To find the biaxial strain in the (0001) plane that gives TiSiC2 (P3m1) a density of 3.518 g/cm³ (within 0.007 g/cm³), I ran GPAW 26.7.0 with r2SCAN at several settings. Keep in mind that the settings are limited to -2, -1, 0, +1 and +2 %.

First I tried 0 %. The result was 3.552 g/cm³. The value is too high. From physics, stretching a crystal usually lowers its density. So the next run uses +2 %. The result is 3.493 g/cm³. Drawing a straight line through the last two points gives about +1.2 %. The closest I could run was +1 %, which gave 3.521 g/cm³. So +1 % does it, with 3.521 g/cm³. In total I needed three runs.